Finding the share of As replaced by P that gives Ga7Sb3As4 (R3) the wanted longitudinal speed of sound

I want to find the share of As replaced by P at which Ga7Sb3As4 (R3) has a longitudinal speed of sound of 4.784 km/s, to within 0.020 km/s. The runs use PET-OMAD-S in UPET. For reference, the settings that can be run are 0, 25, 50, 75 and 100 %. Values in between cannot be computed directly.

Starting at 25 %, the calculation gives 4.420 km/s. The result lies below the target, and the direction is not yet known. A run at 75 % gives 4.639 km/s.

That moved toward the target without reaching it. Going further, to 100 %, gives 4.777 km/s. This meets the target of 4.784 km/s within the tolerance, which ends the search.

Below is the full list of these runs, in the order in which they were run.

| share replaced (%) | longitudinal speed of sound (km/s) |
|---|---|
| 25 | 4.420 |
| 75 | 4.639 |
| 100 | 4.777 |